The task is to find the biaxial strain in the (0001) plane at which ZrSiC2 (P6_3mc) has a minimum direct gap of 1.672 eV, within 0.009 eV, using GLLB-SC in GPAW 26.7.0. The geometries used here had been relaxed with PBEsol. Calculations are available only at the following settings: -3, -2, -1 and 0 %.

A first run is made at 0 %. It gives 1.852 eV. Because the first setting lay at the limit of the range and the value came out too high, only one side is left to search. The run at −1 % gives 1.782 eV. A straight line through the two latest runs gives about −2.6 %. Rounded to the nearest setting, −3 %, the run yields 1.674 eV. With this value inside the tolerance, the search is complete after three runs.